**Films that contain scandium: selection of a crystal with a given electron affinity**

For 13 films that contain scandium, the task is to find one whose electron affinity equals 3.534 eV within 0.050 eV, by calculating the electron affinity of single candidates in Quantum ESPRESSO 7.5 with PBE.

Values of mean nearest-neighbour distance from earlier calculations are given for all candidates in the following table.

```
candidate,crystal structure,film,mean nearest-neighbour distance (Å)
Sc2AlN3(001),Immm,18.5 Å,2.1078
Sc2Al3GaN6(100),C2/m,9.1 Å,1.9753
Sc3Al2N5(010),Immm,6.6 Å,2.1181
ScAlN2(11-20),P3m1,5.0 Å,1.9005
ScTiCN(11-20),R3m,6.2 Å,2.0073
KScBr4(010),Cmmm,15.9 Å,2.7532
ScAl2N3(10-10),P-3m1,9.1 Å,1.9743
ScInN2(010),Cmmm,18.3 Å,2.2434
YSc2InN4(100),I-4m2,4.7 Å,2.1844
YScInN3(11-20),P3m1,6.7 Å,2.1476
YScO3(11-20),P3m1,3.5 Å,2.0190
La2ScInO6(010),P2_1/c,5.7 Å,2.1188
ScN(001),rock salt,13.5 Å,2.2111
```

The choice of candidates is guided by earlier results for films that contain scandium, in which a larger mean nearest-neighbour distance mostly goes with a larger electron affinity.

1. Sc3Al2N5(010) was calculated first and yielded 3.134 eV.
2. As the last result is too low, ScInN2(010), with a larger mean nearest-neighbour distance (2.2434 Å), was calculated next and gave 3.507 eV.

This crystal reproduces 3.534 eV within the tolerance and is therefore the one that was looked for.